Progress on finding a wanted surface energy among films with (11-20) faces

We calculate the surface energy of 12 films with (11-20) faces one by one with PBE in Quantum ESPRESSO 7.5 until one reaches 2.6 J/m² within 0.1 J/m².

The following table collects the mean nearest-neighbour distance of the candidates from earlier calculations.

```
candidate,crystal structure,film,mean nearest-neighbour distance (Å)
GaCuS2(11-20),P3m1,3.8 Å,2.216
GaInP2(11-20),R-3m,3.8 Å,2.393
ZnHgBiBr(11-20),P3m1,9.4 Å,2.693
VB2(11-20),P6/mmm,7.5 Å,1.896
SrCaBr4(11-20),R-3m,7.8 Å,3.044
Sn5Se3S2(11-20),R-3m,6.3 Å,2.696
TiNbCN(11-20),R3m,4.6 Å,2.089
ZnSnO3(11-20),R3c,10.7 Å,1.999
InN(11-20),wurtzite,7.1 Å,2.117
ZnCd2Hg2Te5(11-20),R3m,4.6 Å,2.738
CaCuP(11-20),P6_3/mmc,4.0 Å,2.427
ZrMoN2(11-20),P-6m2,7.5 Å,2.110
```

The search relies on earlier results for films with (11-20) faces, in which a larger mean nearest-neighbour distance mostly comes with a lower surface energy.

For ZnHgBiBr(11-20), the first candidate, we get 0.1 J/m². We are below the target and move to a smaller mean nearest-neighbour distance: VB2(11-20), at 1.896 Å, yields 3.1 J/m². The linear estimate through the last two points is a mean nearest-neighbour distance of 2.029 Å. The nearest candidate still open is ZnSnO3(11-20), with 1.999 Å. The result is 1.2 J/m². This report ends the search with no match. The results and the search rule narrow the mean nearest-neighbour distance of the wanted crystal to a range from 1.896 Å to 1.999 Å. The candidates we have not yet tried all lie outside that range. Of the results we have, VB2(11-20)'s 3.1 J/m² comes closest.